# Films that contain gallium with a specified band gap

This section searches 14 films that contain gallium for a band gap of 1.4 eV within 0.1 eV, calculating one candidate after another with PBEsol in VASP.

The table lists the mean nearest-neighbour distance of each candidate as obtained in earlier calculations.

```
candidate         crystal structure    film  mean nearest-neighbour distance (Å)
Sc2AlGaN4(11-20)               P3m1   8.3 Å                               1.9359
Ta3Ga2(100)                  P4/mbm  13.7 Å                               2.5727
GaInAsP(010)                     Pm  14.2 Å                               2.4183
GaIn4As5(100)                   I-4  19.0 Å                               2.5752
Ga2CuSiN4(11-20)              P-6m2   8.0 Å                               1.8296
GaIn4As4P(11-20)                R3m   8.4 Å                               2.5358
Ga2SiGeO7(010)                   Cm  12.4 Å                               1.7297
ScGa2InO6(10-10)              P-3m1  11.5 Å                               1.9616
AlGa2P3(100)                  I-4m2   3.9 Å                               2.2850
Ga2InAs2P(11-20)               P3m1   6.1 Å                               2.4257
ScGaN2(001)                   Fd-3m   6.5 Å                               2.1325
Ga2AsP(100)                   P-4m2   9.8 Å                               2.3737
ScGaO3(001)                    Pnma   7.5 Å                               1.9602
GaAlSb2(010)                     Cm  11.0 Å                               2.7883
```

The choice is guided by earlier results for films that contain gallium, in which a larger mean nearest-neighbour distance was mostly accompanied by a smaller band gap.

Run 1: Ga2AsP(100), 0.7 eV.

The result falls short of the target. The next candidate has a smaller mean nearest-neighbour distance: ScGaN2(001) (2.1325 Å), giving 1.4 eV.

This crystal is the one sought, and the search ends after two runs.